The question is at which biaxial strain in the (001) plane the mean nearest-neighbour distance of ReWO6 (P4/mmm) reaches 1.845 Å, within 0.002 Å. I answered it with PBE calculations in SIESTA 5.4.2. The runs are limited to -3.6, -2.4, -1.2 and 0 %.

The first run, at -2.4 %, gives 1.861 Å.

The current value is too high. The relevant fact here is that stretching a crystal usually moves its atoms apart. Following it, the next setting is -3.6 %. That run gives 1.845 Å.

That result meets the target within the tolerance. No further runs are needed.